**Tuning the maximum zone-centre phonon frequency without LO shift of ZrHfO4 (Cmmm) by pressure**

For ZrHfO4 (Cmmm), the pressure is varied until the maximum zone-centre phonon frequency without LO shift is within 3 cm⁻¹ of 807 cm⁻¹. The runs use PBEsol in VASP. Only the following settings can be computed: 0, 4, 8 and 12 GPa.

At 0 GPa, the first calculation gives 784 cm⁻¹.

Starting from an extreme setting gave a value that is too low. That leaves settings on one side only, and the next run, with 8 GPa, gives 825 cm⁻¹.

The linear estimate from the last two runs is about 4.5 GPa. The closest setting that can be run is 4 GPa, and it gives 805 cm⁻¹.

This meets the target within the tolerance. The search ends after three runs.